### InCuSe2 (I-42d): setting minimum direct gap by thickness of a film with (110) faces

InCuSe2 (I-42d): the thickness of a film with (110) faces that gives a minimum direct gap of 2.1 eV within 0.1 eV is sought. Each run uses HSE06 in VASP. These calculations start from structures relaxed with PBEsol. The available settings are 4.1, 6.1, 8.2 and 10.2 Å, and no others can be run.

Run 1: 6.1 Å, result 1.9 eV. The value falls short of the target. A probe at 10.2 Å returns 1.5 eV. The result moved away from the target, so 4.1 Å, on the other side, is next: 2.2 eV. Close enough to the target of 2.1 eV. Search finished.